Calculations with PBEsol, run in Quantum ESPRESSO, can tell us at which pressure the elastic constant C33 of BaClF (P4/nmm) comes to 67 GPa, within a tolerance of 2 GPa. The calculations can only be carried out at a fixed set of settings, namely 0, 1.5, 3 and 6 GPa.

We begin at 1.5 GPa, which gives 77 GPa.

That is too high, and a single run does not show which way to move, so a second run is made at 0 GPa. It gives 67 GPa. This is close enough to the target of 67 GPa, so the search stops after two runs.